Lattice parameter c of TaPtIrW (Pmm2) as a function of pressure

The aim is to find the pressure at which the lattice parameter c of TaPtIrW (Pmm2) reaches 4.904 Å, within 0.003 Å. This is determined by calculations with PBE in ABINIT. The setting can take only the values 0, 4, 8 and 12 GPa, and no others are available for calculation.

Starting at 8 GPa, the calculation gives 4.884 Å.

At this stage the result was too low. It is known that pressure usually shortens the lattice parameters. Accordingly, the search moved to 4 GPa, where the calculated value was 4.906 Å. This result lies within the tolerance, and the search ended.